## Screening crystals that contain oxygen for a target net spin moment per atom

The search covers 8 crystals that contain oxygen. Sought: a net spin moment per atom of 1.55 μB within 0.06 μB, calculated with PBE in ABINIT, one candidate per run. The crystal structures were relaxed beforehand with PBEsol. Known density of states near the Fermi level per candidate, taken from previous calculations:

\begin{tabular}{lr}
\hline
candidate & DOS within 0.2 eV of the Fermi level (states/eV per atom) \\
\hline
KVO2 (P4/mmm) & 0.58 \\
Ti3VO6 (Pm) & 0.41 \\
Mn2CoO3 (P-3m1) & 0.73 \\
CsVO2 (P4/mmm) & 0.88 \\
Ba2NbVO6 (P4/mmm) & 0.28 \\
NbRuO4 (Cmmm) & 0.67 \\
CaFeO2 (P4/mmm) & 0.44 \\
Mn2NiO3 (P-3m1) & 1.08 \\
\hline
\end{tabular}

For crystals that contain oxygen, density of states near the Fermi level and net spin moment per atom have mostly risen together in earlier results: a higher density of states near the Fermi level, a larger net spin moment per atom. Candidates are picked accordingly.

Starting with KVO2, the net spin moment per atom comes out as 0.50 μB. Since the value is below the target, CsVO2 follows, with its higher density of states near the Fermi level of 0.88 states/eV per atom. It gives 0.63 μB. A higher density of states near the Fermi level should raise the result. Candidate Mn2NiO3 (1.08 states/eV per atom) gives 1.59 μB. That matches the target within tolerance. The search ends with this crystal.